### Matching a wanted minimum direct gap within crystals that contain niobium

The task is to find which of 11 crystals that contain niobium reaches a minimum direct gap of 3.48 eV ±0.10 eV. Candidates are run one by one with PBE in Quantum ESPRESSO 7.5. All structures had been relaxed with PBEsol before these runs. The mean atomic mass is already known for each candidate:

```
candidate,structure,mean atomic mass (u)
NbAlPb2O6,P4/mmm,63.03
NaLiNb2O6,R3,31.17
NbGaO4,I-4m2,37.77
Ba3SrTaNbO9,P3m1,61.16
NbCu3Te4,P-43m,99.24
NaNbO3,R-3,32.78
ScNbO4,P-4m2,33.64
NbAlO4,P2/c,30.65
Na2TaNbO6,P4/mmm,41.58
Sr2ScNbO6,P4/mmm,40.91
LaNbO4,P2/c,49.30
```

The choice uses a trend from earlier results for crystals that contain niobium: where the mean atomic mass is higher, the minimum direct gap is mostly smaller.

NbCu3Te4 goes first and gives a minimum direct gap of 1.37 eV.

Too low. A lower mean atomic mass should help, so the next candidate is NbAlPb2O6, with a mean atomic mass of 63.03 u. It gives 0.86 eV.

NbAlPb2O6 breaks the rule of thumb and moves away from the target. The mean atomic mass isn't everything. As the value fell short of the target, NbAlO4, whose mean atomic mass is lower at 30.65 u, was calculated next and gave 3.47 eV.

That is the one, so no further candidates need to be checked.